We calculate the density of states near the Fermi level of 16 films with (010) faces one by one with PBEsol in Quantum ESPRESSO 7.5 until one lands within 0.030 states/eV per atom of 0.708 states/eV per atom. Earlier calculations give the mean nearest-neighbour distance of each candidate, as listed below.

| candidate | crystal structure | film | mean nearest-neighbour distance (Å) |
|---|---|---|---|
| Zr3CN2(010) | Immm | 9.2 Å | 2.2009 |
| TiWAsP(010) | Imm2 | 5.0 Å | 2.4131 |
| NiCu2Pt(010) | C2/m | 6.6 Å | 2.4619 |
| Ta5NbC3N3(010) | Amm2 | 9.1 Å | 2.0508 |
| AgPt2Ir(010) | – | 8 Å, Ag at the surface | 2.6742 |
| NiPtRu2(010) | Cm | 6.6 Å | 2.5060 |
| Zr3Hf2C2N3(010) | Immm | 6.8 Å | 2.2231 |
| CoNiSi2(010) | – | 12 Å, Co at the surface | 2.2332 |
| CrB4(010) | Pnnm | 5.4 Å | 1.7385 |
| TiAs2(010) | Pnnm | 9.8 Å | 2.5374 |
| AlPt2Ge3(010) | – | 12 Å, Al at the surface | 2.4667 |
| NiPdSi2(010) | Pmn2_1 | 10.7 Å | 2.3287 |
| TiW4(010) | Fmmm | 6.7 Å | 2.6812 |
| ZrTiV2S4(010) | – | 12 Å, Zr at the surface | 2.3554 |
| RuWO5(010) | Amm2 | 9.8 Å | 1.8665 |
| Hf4CN(010) | Cmmm | 7.5 Å | 2.2120 |

Earlier results for films with (010) faces show that a larger mean nearest-neighbour distance mostly goes with a higher density of states near the Fermi level. This guides the choice of the next candidate.

The search begins with Ta5NbC3N3(010). Its density of states near the Fermi level comes out at 0.439 states/eV per atom. That is too low, so the next candidate has a larger mean nearest-neighbour distance: CoNiSi2(010), at 2.2332 Å. It gives 0.492 states/eV per atom. The result falls short of the target. We move to a larger mean nearest-neighbour distance and take TiWAsP(010) (2.4131 Å), which yields 0.654 states/eV per atom. The straight line through the two latest results hits the target near a mean nearest-neighbour distance of 2.4731 Å. AlPt2Ge3(010), at 2.4667 Å, is the nearest remaining choice and returns 0.488 states/eV per atom. Contrary to the guiding rule, AlPt2Ge3(010) lands further from the target. The mean nearest-neighbour distance does not decide the outcome alone, and we go on. To raise the value, we pick a crystal with a larger mean nearest-neighbour distance, AgPt2Ir(010) at 2.6742 Å. It gives 1.096 states/eV per atom. Fitting a straight line to the last two points gives a mean nearest-neighbour distance of roughly 2.5418 Å. Of the remaining crystals, TiAs2(010) comes closest at 2.5374 Å. It yields 0.698 states/eV per atom. This crystal fits the target of 0.708 states/eV per atom, and the search stops here.